### Choice of a crystal among crystals of space group P-43m by density

Among 9 crystals of space group P-43m, which one reaches a density of 5.66 g/cm³ within 0.10 g/cm³? LDA calculations in Quantum ESPRESSO test one candidate at a time. For each candidate, the mean atomic mass is already available:

| candidate | mean atomic mass (u) |
|---|---|
| NaLi7O4 | 11.3 |
| SiPb4IBr3 | 135.9 |
| GaIn3As4 | 89.2 |
| TiAl3N4 | 23.1 |
| ScAl3N4 | 22.7 |
| Si7Sn | 39.4 |
| Li2Zn3Te4 | 80.0 |
| Ga4AsP3 | 55.8 |
| Al4AsN3 | 28.1 |

For crystals of space group P-43m, earlier results link a higher mean atomic mass to a higher density in most cases. The choice of the next candidate follows this trend.

The calculation for Al4AsN3 comes first and yields 3.66 g/cm³.

This is too low, so the next candidate has a higher mean atomic mass: GaIn3As4, at 89.2 u. It gives 5.72 g/cm³.

This crystal meets the target of 5.66 g/cm³ within the tolerance and is the one that was looked for.